Goal: among 11 crystals that contain vanadium, find one with a minimum direct gap of 1.588 eV within 0.100 eV. Each candidate is calculated in turn with LDA using SIESTA 5.4.2.

Listed below is the volume per atom for each candidate, taken from earlier calculations.

| candidate | structure | volume per atom (Å³) |
|---|---|---|
| V2ZnO6 | C2/m | 10.351 |
| TaV2SbO10 | Pm | 12.674 |
| Li3VO4 | Pnma | 10.344 |
| TaVO5 | P2/m | 11.861 |
| VInO4 | Cmmm | 11.027 |
| Li3VO4 | Pmn2_1 | 10.101 |
| Sr2VAlO6 | Fm-3m | 10.601 |
| Sr2VInO6 | Fm-3m | 12.265 |
| Rb2NbVO6 | Fm-3m | 11.893 |
| VFeSb | half-Heusler | 15.404 |
| V2SbAsO8 | P1 | 11.159 |

Earlier results for crystals that contain vanadium show that those with a larger volume per atom mostly have a smaller minimum direct gap. This guides the choice.

The first candidate is Li3VO4 (Pmn2_1), and its minimum direct gap comes out as 4.076 eV. Above target, so the search moves to a larger volume per atom: TaV2SbO10 at 12.674 Å³ gives 1.561 eV. This crystal is the one sought, matching 1.588 eV. The search ends after two runs.